Finding a crystal with a given band gap among crystals that contain aluminium

The task is to find which of 14 crystals that contain aluminium has a band gap of 0.890 eV, within 0.100 eV. For this, the band gap of one candidate after another is calculated with G0W0@PBE, using VASP. The structures were not relaxed in these calculations. They had already been relaxed with PBE. The mean atomic mass of each candidate is already known and is listed in the following table.

| candidate | mean atomic mass (u) |
|---|---|
| LiHf2AlO6 (Pmm2) | 48.7 |
| Mg2TaAlO6 (P4/mmm) | 35.3 |
| Al4As3P (P3m1) | 45.5 |
| ScAlIn2N4 (P3m1) | 44.7 |
| AlGa2N3 (P-3m1) | 34.7 |
| Al2Os (I4/mmm) | 81.4 |
| Al2GaN3 (Immm) | 27.6 |
| Al2InSb3 (P3m1) | 89.0 |
| NbAlPb2O6 (P4/mmm) | 63.0 |
| GaAl3N4 (P3m1) | 25.8 |
| Ti2AlPt2P (R3m) | 90.6 |
| Sc2AlInN4 (P3m1) | 36.0 |
| LaAl2BiO6 (Imm2) | 49.8 |
| AlGa5P6 (Pm) | 46.8 |

Among crystals that contain aluminium, a higher mean atomic mass has mostly been found together with a smaller band gap in earlier results. The search is guided by this rule.

The first candidate is Al4As3P, for which a band gap of 2.299 eV is obtained. A higher mean atomic mass should bring the value down, so Al2Os is chosen, with 81.4 u. Its result is 0.805 eV. Since the result is close enough to the target, 0.890 eV, this crystal is taken as the answer.